Calculations with PBE in VASP are used to find the strain along [010] under uniaxial stress at which the transverse strain of Ti3VO8 (Immm) comes to 0.10 %, allowing a deviation of 0.01 %. Only the settings -1, -0.5, +0.5 and +1 % are accessible to calculation.

The initial run is made at +0.5 %. It gives -0.06 %. At this stage the result is too low. It is known that a crystal that is stretched in one direction usually shrinks across it, and the search therefore moves to -1 %, where the value is 0.14 %. A linear estimate from the last two results places the target near -0.70 %. The run is therefore made at -0.5 %, the closest setting available, and yields 0.07 %. For the neighbouring settings -1 % and -0.5 %, the results lie on either side of the target of 0.10 %. Neither is close enough to it. A linear estimate puts the target at about -0.71 %, and the closest of the available settings is -0.5 %, which gives 0.07 %.

The table below records each run in the sequence in which it was performed.

| strain (%) | transverse strain (%) |
|---|---|
| 0.5 | -0.06 |
| -1 | 0.14 |
| -0.5 | 0.07 |